Which strain along [0001] under uniaxial stress gives SnSe2 (CdI2 type) a minimum direct gap of 0.817 eV, within 0.010 eV? Runs with LDA in GPAW settle the question. Before these calculations, the structures had been relaxed with r2SCAN+D3(BJ). Calculations are available only at the following settings: -1, 0, +1 and +2 %.

At +2 %, the first run yields 1.026 eV. Because the first setting lay at the limit of the range and the value came out too high, only one side is left to search. The run at 0 % gives 0.908 eV. Drawing a straight line through the last two results puts the target near -1.5 %. At -1 %, the nearest setting, the value is 0.824 eV. With this value inside the tolerance, the search is complete after three runs.